## Finding the biaxial strain in the (100) plane at which Na6Sn2S7 (C2/c) reaches a chosen volume per atom

This part asks at which biaxial strain in the (100) plane the volume per atom of Na6Sn2S7 (C2/c) comes to 24.250 Å³, with a tolerance of 0.020 Å³. To answer this, calculations were run with PET-OMAD-S in UPET. Calculations can only be carried out at the following settings: -2.25, -1.5, -0.75 and 0 %.

A first run is made at 0 %, and it gives 24.394 Å³. At this stage the value is too high. Since stretching a crystal usually gives it more volume, the search moved to -1.5 %, and the calculation there gave 24.148 Å³. Following a straight line through the last two points, the target should be reached at about -0.88 %. At -0.75 %, the closest setting available, the result is 24.256 Å³. Since this lies within the tolerance, no further runs are needed.

To make the steps easier to follow, every run described above is listed in the table below in the order it was made.

| strain (%) | volume per atom (Å³) |
|---|---|
| 0 | 24.394 |
| -1.5 | 24.148 |
| -0.75 | 24.256 |